The aim was to find which of 8 crystals of space group Cmcm has a maximum atomic spin moment of 3.435 μB, within 0.100 μB. Candidates were calculated one after another using WC in SIESTA 5.4.2. Before these calculations, the structures were relaxed with PBEsol, which is a different method. The table below lists the density of states near the Fermi level of each candidate, taken from earlier calculations.

| candidate | DOS within 0.2 eV of the Fermi level (states/eV per atom) |
|---|---|
| Fe2CoPt | 0.78 |
| MnCu2Sn | 0.48 |
| FeHSe2 | 0.77 |
| BaCoSO | 0.62 |
| FeHO2 | 0.53 |
| FeHS2 | 0.62 |
| LaCrGe2 | 0.58 |
| Co3SiGe | 0.61 |

For crystals of space group Cmcm, earlier results indicate that the maximum atomic spin moment is mostly smaller where the density of states near the Fermi level is higher. The choice of candidates follows this trend.

Co3SiGe was calculated first and gave a maximum atomic spin moment of 0.555 μB.

Since the value was below the target, we chose a crystal with a lower density of states near the Fermi level. The choice was MnCu2Sn, at 0.48 states/eV per atom, which gave 3.439 μB.

It is therefore the crystal that was looked for. The search required two runs.